### Screening films that contain magnesium by electron affinity

An electron affinity of 3.033 eV, within 0.060 eV, is sought among 10 films that contain magnesium. The electron affinity of each candidate is obtained separately from a PBEsol calculation in GPAW 26.7.0. The table below lists the band gap for each candidate, taken from earlier calculations.

| candidate | crystal structure | film | band gap (eV) |
|---|---|---|---|
| MgZn2Te3(11-20) | P3m1 | 4.4 Å | 2.54 |
| Mg3HgTe3S(11-20) | P3m1 | 11.1 Å | 1.50 |
| Mg3Te2S(11-20) | P-3m1 | 8.0 Å | 1.18 |
| MgZn2CdS4(11-20) | P3m1 | 3.9 Å | 2.89 |
| MgZn2S3(11-20) | P3m1 | 7.7 Å | 2.68 |
| MgO(10-10) | wurtzite | 8.6 Å | 2.88 |
| MgHgSe2(11-20) | R3m | 10.7 Å | 1.17 |
| Mg4SiGe(11-20) | R-3m | 9.0 Å | 0.44 |
| MgZnSeS(11-20) | P3m1 | 6.0 Å | 2.71 |
| MgCu2O3(100) | Pmmn | 4.0 Å | 0.22 |

The choice is guided by earlier results for films that contain magnesium, in which the electron affinity mostly falls as the band gap rises.

The first candidate is Mg3Te2S(11-20), with a calculated electron affinity of 3.760 eV. To bring the result down, a crystal with a larger band gap is needed, and MgZn2Te3(11-20), with a band gap of 2.54 eV, gives 3.044 eV. This meets the target of 3.033 eV within the tolerance, so this crystal is the match, after two runs.